Sought is the biaxial strain in the (0001) plane that brings the volume per atom of GaInSb2 (R3m) to 30.914 Å³, to within 0.060 Å³, as calculated with PET-MAD-S 1.6 in UPET 0.3.1. The setting must be one of -2.4, -1.6, -0.8 and 0 %, as no other runs are possible.

To begin, 0 % is tried, giving 32.011 Å³. Next step: -0.8 %, chosen because the value is too high and stretching a crystal usually gives it more volume. This run gives 31.623 Å³. A straight line through the last two runs reaches the target at about -2.26 %. The nearest available setting is -2.4 %, which gives 30.897 Å³. That result is close enough to the target of 30.914 Å³, and the search stops after three runs.